## Searching single layers for a target effective electron mass

To find a crystal with an effective electron mass of 0.283 mₑ (tolerance 0.030 mₑ) among 10 single layers, we calculated candidates individually with LDA in GPAW 26.7.0. For the geometries, we relied on an earlier relaxation with r2SCAN+rVV10. As a starting point, the following table gives the band gap of each candidate from earlier calculations.

```
candidate    band gap (eV)
CdH2O2                 2.2
ScGe2SbS5              0.9
SnPbTe2                0.9
Sb4Te3Se3              0.3
SnPS3                  1.6
WTe2                   1.1
Ge5Sn3Se4S4            0.8
GeSnSb4Te8             0.5
MoTeSe                 1.3
BN                     4.5
```

The choice of the next candidate was based on earlier results for single layers, in which a larger band gap mostly accompanies a larger effective electron mass.

For CdH2O2, the first candidate, the calculated effective electron mass is 0.428 mₑ. With the value above the target, we turned to SnPS3, whose band gap is smaller at 1.6 eV, giving 0.808 mₑ. The result for SnPS3 moved away from the target, contrary to the rule of thumb, so the band gap is evidently not the only factor. The search continues. Next, Sb4Te3Se3 was chosen for its smaller band gap of 0.3 eV, since the previous value was too high. It yields 0.111 mₑ. From the last two results, a straight line meets the target at a band gap of roughly 0.6 eV. Among those left, GeSnSb4Te8 is nearest with 0.5 eV, and its result is 0.101 mₑ. This step, to GeSnSb4Te8, went against the rule of thumb, indicating that the band gap alone does not decide. The search was continued. Being too low, the value calls for a larger band gap. For WTe2, with 1.1 eV, the result is 0.299 mₑ. No other candidates were needed, because this crystal meets the target of 0.283 mₑ within the tolerance.